The aim of this part was to find the biaxial strain in the (100) plane at which the mean nearest-neighbour distance of Ta3Nb2VN6 (Pm) reached 2.1510 Å, within 0.0030 Å. To answer this, calculations were run with PBE in VASP. Calculations could be done only for the settings -3, -2, -1 and 0 %, and no values between or beyond these were available.

The search began at 0 %, with a result of 2.1871 Å.

At this point the value was too high. From physics, stretching a crystal usually moves its atoms apart. Following this, -2 % was run next and gave 2.1515 Å.

At -2 % the value was 2.1515 Å, which met the target. The search took two runs.